## Looking for the right Young's modulus among crystals of space group R-3m that contain fluorine

Calculations with SevenNet-l3i5 in SevenNet are made one candidate at a time, to find which of 10 crystals of space group R-3m that contain fluorine has a Young's modulus of 75 GPa, within 1 GPa.

Previous calculations supply the formation energy for all of the candidates, collected here.

```
candidate  formation energy (eV/atom)
KBiF4                          -2.652
Na4LiF5                        -2.779
Ba2CuO2F                       -2.391
CaPbF4                         -3.187
SrPbF4                         -3.213
RbBiF4                         -2.632
ScAgF4                         -2.945
CsBiF4                         -2.614
YAgF4                          -3.084
SrSnF4                         -3.117
```

A useful pattern holds for crystals of space group R-3m that contain fluorine in earlier results: a higher formation energy mostly comes with a lower Young's modulus.

To begin, KBiF4 is calculated. Its Young's modulus is 53 GPa. Below the target, then. Next in line is SrSnF4, chosen for its lower formation energy of -3.117 eV/atom, and it gives 70 GPa. To bring the value up, a crystal with a lower formation energy is chosen: SrPbF4, at -3.213 eV/atom. It gives 75 GPa. This is the crystal the search was looking for, found after three runs.